At which biaxial strain in the (0001) plane does the volume per atom of Ga6In2Se5S3 (P3m1) reach 23.682 Å³, within 0.040 Å³? Calculations with r2SCAN+D3(BJ) in VASP 6.6.1 can answer this. Runs were possible at a fixed set of settings only. These were -2.25, -1.5, -0.75 and 0 %.

A first calculation at 0 % gives 24.491 Å³. The current value is too high. Here the physics helps, since stretching a crystal usually gives it more volume. The next setting is therefore −0.75 %. It gives 24.212 Å³. A linear estimate from the last two results points to about −2.17 %. We run the closest setting, −2.25 %, and get 23.678 Å³. The value is within the tolerance. No further runs are needed.